## Search among crystals of space group P3m1 for a target bulk modulus

Using PET-OMAD-S in UPET, we calculate the bulk modulus of 13 crystals of space group P3m1 one by one until one reaches 82 GPa within 6 GPa. For each candidate, the mean nearest-neighbour distance from earlier calculations is listed below.

| candidate | mean nearest-neighbour distance (Å) |
|---|---|
| Y2GaN3 | 2.0981 |
| SiSnPb2 | 2.7437 |
| TaSi7C8 | 1.9043 |
| TiTaCN | 2.1873 |
| Ga2AsP | 2.3817 |
| Al2GaSbAs2 | 2.4895 |
| Si5Ge | 2.3573 |
| TiSiC2 | 1.9217 |
| Hg3SeS2 | 2.5577 |
| Mg2Zn2TeS3 | 2.4204 |
| SiGe | 2.3840 |
| ZnCd3Hg2Se5S | 2.5738 |
| CdSn2Se2S | 2.8502 |

In earlier results for crystals of space group P3m1, the bulk modulus is mostly lower where the mean nearest-neighbour distance is larger. This is used to pick candidates.

Starting with Mg2Zn2TeS3, we obtain a bulk modulus of 56 GPa. Too low. We move to a smaller mean nearest-neighbour distance and take Ga2AsP (2.3817 Å), which gives 70 GPa. Since the value is too low, we pick Si5Ge, whose mean nearest-neighbour distance is smaller at 2.3573 Å. The result is 84 GPa. With the target, 82 GPa, met, this is the crystal sought. The search ends after three runs.